Our goal is a band gap of 2.788 eV for GaAlN2 (P3m1), within 0.020 eV, and the setting we can change is the biaxial strain in the (11-20) plane. We find it by running PBE+D3 calculations in VASP. Before we look for an answer, keep in mind that calculations can only be run at a fixed set of settings, namely -1, 0, +1 and +2 %.

To start, we run the calculation at +1 %. It gives 2.613 eV. We are too low so far. A single run does not show which way to go, so a second run at 0 % is needed. It gives 2.799 eV. Because this is within the tolerance, the search is finished after two runs. If we want exactly 2.788 eV, interpolating between the runs gives a setting of about +0.06 %.